# Finding a target electron affinity among sheets that contain selenium

Using HSE06 in VASP, we calculate the electron affinity of 10 sheets that contain selenium one at a time until one reaches 3.55 eV, within 0.06 eV. Before these calculations, we relax the crystal structures with r2SCAN+D3(BJ).

From earlier calculations, each candidate has the following band gap:

```json
[
  {"candidate": "Sb2Se3", "form": "single layer", "band gap (eV)": 1.010},
  {"candidate": "Sb6Te7Se2", "form": "2 layers", "band gap (eV)": 0.753},
  {"candidate": "Hf2TiSe3S3", "form": "single layer", "band gap (eV)": 1.030},
  {"candidate": "In2SeS", "form": "single layer", "band gap (eV)": 2.591},
  {"candidate": "WMoTeSe3", "form": "2 layers", "band gap (eV)": 1.443},
  {"candidate": "Sn2Se3S", "form": "2 layers", "band gap (eV)": 1.529},
  {"candidate": "GaSe", "form": "turned 180°, Se over a hollow", "band gap (eV)": 2.457},
  {"candidate": "Sb2TeSe2", "form": "parallel, Se over Te", "band gap (eV)": 0.899},
  {"candidate": "WMoSe3S", "form": "2 layers", "band gap (eV)": 1.743},
  {"candidate": "ZrSn3Se8", "form": "2 layers", "band gap (eV)": 0.953}
]
```

Earlier results on sheets that contain selenium point to a trend: where the band gap is larger, the electron affinity is mostly smaller. This trend guides the choice.

For ZrSn3Se8, our first candidate, the electron affinity is 5.66 eV. We need a lower value, so we choose GaSe, with a larger band gap of 2.457 eV. Its result is 3.46 eV. We need a higher value, so we choose Sn2Se3S, with a smaller band gap of 1.529 eV. Its result is 5.03 eV. Since the value lies above the target, we move to a larger band gap and take WMoSe3S, at 1.743 eV. It yields 3.55 eV. The result lies within the tolerance of the target, which makes this the crystal we seek.